The search covers 10 crystals that contain nickel. The target is a density of 10.473 g/cm³ with a tolerance of 0.100 g/cm³, and each candidate is calculated singly with PBEsol in the unnamed code.

The mean atomic mass of each candidate needs no new calculation. It is given in the table below.

```
candidate      structure  mean atomic mass (u)
Ni3Se4              C2/m                 70.28
CoNiSiGe          P2_1/m                 54.59
CoNiIrRuSi8         P2/m                 52.97
MnAlNiAu            Pmmm                 84.40
ZnNiCu2           P4/mmm                 62.79
CaNiBN            P4/nmm                 30.90
MnFe4Co6Ni4Pd       Fmmm                 60.82
MnGaNi          P6_3/mmc                 61.12
Ni2BC               C2/m                 35.05
Nb2CoNi2Si4         P3m1                 52.72
```

Earlier results for crystals that contain nickel show that a higher mean atomic mass mostly goes with a higher density. This trend guides the choice of candidates.

The calculation begins with Ni2BC and yields 7.291 g/cm³. The value falls short of the target, so the search moves to a higher mean atomic mass. The next candidate, ZnNiCu2, has 62.79 u. It yields 9.150 g/cm³. A linear estimate based on the two most recent results suggests a mean atomic mass of about 82.53 u. The nearest remaining crystal is MnAlNiAu, whose mean atomic mass is 84.40 u. It gives 10.501 g/cm³. This crystal is therefore the one sought, and the search ends.